Pressure required for a given volume per atom of YScGa2N4 (Cm)

For YScGa2N4 (Cm), the pressure is adjusted until the calculated volume per atom lies within 0.030 Å³ of 11.178 Å³. All runs use PET-OMAD-S in UPET. The set of permitted settings is restricted to 0, 3, 6 and 9 GPa.

A first calculation at 0 GPa returns 11.385 Å³. It is known that pressure lowers the volume per atom. With the present value too high, the next run uses 6 GPa and gives 10.955 Å³.

From the last two runs a linear estimate gives about 2.9 GPa, so the next run is at 3 GPa, the nearest setting to it. It returns 11.158 Å³. With this result the target of 11.178 Å³ is reached within the tolerance, and the search stops.